Finding the pressure that gives AlInTe3 (P6_3/mmc) a target mean nearest-neighbour distance

At which pressure does the mean nearest-neighbour distance of AlInTe3 (P6_3/mmc) come to 2.71 Å, within 0.01 Å? We answer this with PBE calculations in GPAW. Runs are available at 0, 2, 4 and 6 GPa and at no other setting.

The first run, at 2 GPa, gives 2.77 Å.

With the value too high, the study turns to the side that the physics favours, because pressure usually brings the atoms closer together. It runs 4 GPa and obtains 2.74 Å.

From the last two runs, a linear estimate puts the target at about 6.0 GPa. The run at 6 GPa, the nearest available setting, returns 2.71 Å.

That meets the target of 2.71 Å within the tolerance, and the search stops after three runs.